The question here is which of 13 crystals of three elements reaches a band gap of 1.80 eV, within 0.10 eV. Candidates are calculated one after the other with PBE+D3, using SIESTA 5.4.2. Structural relaxation was done beforehand with PBEsol, and the values here were calculated on those structures. The following table shows the mean atomic mass of all candidates, known in advance.

| candidate | mean atomic mass (u) |
|---|---|
| Lu2MgS4 (I-42d) | 71.78 |
| Al3BAs4 (P3m1) | 48.93 |
| GaIn2As3 (P3m1) | 87.35 |
| Ga4InN5 (R-3m) | 46.37 |
| Ge3SnO8 (Immm) | 38.72 |
| Al2Ga3As5 (Cm) | 63.77 |
| Ag3IBr2 (I4/mmm) | 101.72 |
| AlGaO3 (Cm) | 28.94 |
| Si2GeN4 (Imma) | 26.40 |
| SiGeO4 (P-42_1m) | 27.45 |
| Hg5Te4S (Imm2) | 154.54 |
| La2ZnO4 (I4/mmm) | 58.17 |
| Ga4As3P (Pm) | 66.83 |

Among crystals of three elements, earlier results suggest that the band gap mostly falls as the mean atomic mass rises. The search uses this to choose the next candidate.

1. First, Hg5Te4S is calculated. Its band gap is 0.00 eV.
2. Too low, so the next choice is GaIn2As3, whose mean atomic mass is lower (87.35 u). The result is 0.00 eV.
3. The last result is too low, so a crystal with a lower mean atomic mass is next: Si2GeN4, whose mean atomic mass is 26.40 u. It gives 1.83 eV.

With this result the search is complete. It took three runs in total.